# Determination of the strain along [110] under uniaxial stress at which Ca2ZnN2 (I4/mmm) attains a specified density

The density of Ca2ZnN2 (I4/mmm) is to be brought to 3.67 g/cm³, within 0.01 g/cm³, by adjusting the strain along [110] under uniaxial stress. Each run is a PET-MAD-S 1.6 calculation in UPET. Results can be obtained at -2.4, -1.2, 0, +1.2 and +2.4 % and at no other setting.

Starting at 0 %, one obtains 3.62 g/cm³.

The value so far is too low. Since stretching a crystal usually lowers its density, the next setting is −1.2 %, which gives 3.64 g/cm³.

A straight line through the last two runs reaches the target at about −3.0 %. The nearest available setting, −2.4 %, gives 3.67 g/cm³.

The result meets the target within the tolerance, and the search stops here, after three runs.